## Locating the biaxial strain in the (0001) plane that yields a desired band gap for GaIn3O6 (R3)

The aim is a band gap of 1.396 eV (tolerance 0.020 eV) for GaIn3O6 (R3), to be reached by varying the biaxial strain in the (0001) plane. Calculations use PBEsol in Quantum ESPRESSO. No setting other than -1.5, -0.75, 0, +0.75 and +1.5 % can be sampled.

Starting from +0.75 %, the calculation gives 1.307 eV. This is too low, and one run does not show which direction raises it. A second run at 0 % gives 1.394 eV. The result is close enough to the target of 1.396 eV, so no further runs are needed.